Using GPAW and LDA, a series of runs was performed on HfSn3SeS7 (P3m1) to locate the pressure at which its band gap equals 0.25 eV within 0.03 eV. The geometries were taken from an earlier relaxation performed with PBE+D3(BJ). Results can be obtained at 0, 1.5, 3, 4.5 and 6 GPa, but not at intermediate or further settings.

At 0 GPa, the initial calculation yields 0.52 eV.

The value from the first run, taken at an end of the range, was too high. Since the search cannot go further in that direction, it proceeds to 3 GPa, where the value is 0.40 eV.

According to a straight line through the last two values, the target should be met at roughly 6.8 GPa. The run at 6 GPa, the nearest setting available, gives 0.20 eV.

The next setting, 4.5 GPa, lies between 3 GPa and 6 GPa, whose results straddle the target. It gives 0.34 eV.

The target of 0.25 eV lies between the results for 4.5 GPa and 6 GPa, which are neighbouring settings, but neither result falls within the tolerance. The closer of the two is 6 GPa, with 0.20 eV. Linear interpolation between the two results places the target at about 5.5 GPa.